Finding a target formation energy among crystals that contain yttrium

This search goes through 13 crystals that contain yttrium until one reaches a formation energy of -0.524 eV/atom within 0.100 eV/atom. Calculations use revPBE in SIESTA, one candidate at a time. The mean atomic mass of each candidate is already known:

```
candidate	structure	mean atomic mass (u)
Y2AlSi2Sn	C2/m	63.3
YRe2GeC	Cmcm	109.2
LaYTi2O6	Fm-3m	42.0
LiY3Cd2Pd2	R-3m	88.9
SrYIr4C4	F222	99.3
YIn2N3	P-3m1	60.1
YZn2InSi2N6	P1	39.6
Na2YAuF6	Fm-3m	44.6
La2YScO6	Amm2	50.8
YRu3Si2	P6/mmm	74.7
YCu	CsCl type	76.2
YAlN2	P3m1	36.0
Y2Re4SiGeC2	Amm2	104.7
```

In earlier results for crystals that contain yttrium, the formation energy is mostly higher where the mean atomic mass is higher. The search relies on this within these crystals.

The first candidate is YRe2GeC, with a formation energy of -0.270 eV/atom. Too high. The next candidate, Y2Re4SiGeC2, has a lower mean atomic mass of 104.7 u and gives -0.384 eV/atom. The last two results, on a straight line, reach the target at a mean atomic mass of about 99.2 u. We take SrYIr4C4 (99.3 u), the nearest remaining, and get 0.063 eV/atom. Contrary to the rule of thumb, SrYIr4C4 moved the result away from the target. The mean atomic mass alone does not decide. Since the value is too high, we choose LiY3Cd2Pd2, whose mean atomic mass is lower at 88.9 u. The result is -0.318 eV/atom. From a linear estimate, the target lies at a mean atomic mass of about 83.3 u. Among the candidates left, YCu is closest with 76.2 u, giving -0.198 eV/atom. This runs against the rule of thumb. The result for YCu lies further from the target, so the mean atomic mass does not tell the whole story. Since the value is too high, we choose Y2AlSi2Sn, whose mean atomic mass is lower at 63.3 u. The result is -0.519 eV/atom. The search therefore ends here, with this crystal as the one sought.